Sought: the biaxial strain in its plane at which BiSbSe3 (single layer) has an ionisation energy of 5.62 eV, within 0.01 eV. Calculated with PBEsol in VASP 6.6.1. Runs are possible only at the following settings: 0, +1.2, +2.4 and +4.8 %.

At +1.2 % the result is 5.70 eV. Too high, with no direction known from one run. A second run at +4.8 % yields 5.89 eV.

The last two runs, joined by a straight line, put the target at about −0.3 %. The run at 0 %, nearest available, gives 5.63 eV. The result is within the tolerance, and the search stops.

Each run described above appears in the following table, in chronological order.

| strain (%) | ionisation energy (eV) |
|---|---|
| 1.2 | 5.70 |
| 4.8 | 5.89 |
| 0 | 5.63 |